The task is to find the pressure at which the lattice parameter a of GeSnTeS (P4/mmm) reaches 4.1185 Å, within 0.0060 Å. Calculations with LDA in CP2K 2026.2 answer it. Settings are fixed in advance. They are 0, 2, 4 and 6 GPa, and runs are possible at these only.

A first calculation at 0 GPa gives 4.1621 Å. So far the result is too high. Since pressure usually shortens the lattice parameters, the search moves to 4 GPa. That run gives 4.0776 Å. The last two runs suggest, on a straight line, a setting of about 2.1 GPa. The nearest available one is 2 GPa. At 2 GPa, the value is 4.1170 Å. The result meets the target of 4.1185 Å within the tolerance. The search stops after three runs.

This table repeats each run described above. The rows keep the original order.

| pressure (GPa) | a (Å) |
|---|---|
| 0 | 4.1621 |
| 4 | 4.0776 |
| 2 | 4.1170 |